Question: at which thickness of a film with (10-10) faces does the ionisation energy of GaAs (wurtzite) reach 5.47 eV, within 0.02 eV? Calculations with LDA in VASP answer it. Calculations can be done at 3.4, 6.9, 10.3 and 13.7 Å and at no other settings.

The search starts at 10.3 Å, which gives 5.06 eV. That is too low, and one run does not show which way to go, so a second run follows at 3.4 Å: 5.47 eV. This is within tolerance of the target, so the search ends.